Here we search 8 crystals that contain rubidium for one whose formation energy comes to -1.54 eV/atom within 0.04 eV/atom. Calculations with PET-OMAD-S+D3(BJ) in UPET 0.3.1 are run for one candidate at a time. For each candidate, the mean nearest-neighbour distance is known from previous calculations. These values are collected here.

```
candidate            mean nearest-neighbour distance (Å)
CsRbBa2Cl6 (P4/mmm)                                3.169
Rb2GeSnBr6 (P4/mmm)                                2.940
RbMg2AsSe (I-4m2)                                  2.643
CsRbAgSbCl6 (F-43m)                                2.812
CsRbSn2Cl6 (P4/mmm)                                2.935
CsRbPb2Cl6 (P4/mmm)                                2.997
RbZn2AsSe (I-4m2)                                  2.533
Rb2LuAgI6 (Fm-3m)                                  3.124
```

For crystals that contain rubidium, earlier results show that the mean nearest-neighbour distance and the formation energy mostly move in opposite directions, so that a larger mean nearest-neighbour distance goes with a lower formation energy. We used this trend to pick the next candidate. We begin the search with RbMg2AsSe and obtain a formation energy of -0.67 eV/atom. That lies above the target, so we move to Rb2GeSnBr6, which has a larger mean nearest-neighbour distance of 2.940 Å. The calculation gives -1.34 eV/atom. A linear estimate from the last two results points to a mean nearest-neighbour distance of roughly 3.029 Å. Among the crystals not yet calculated, CsRbPb2Cl6 is nearest at 2.997 Å, and we obtain -1.57 eV/atom. With this result the crystal meets the requirement, and the search stops.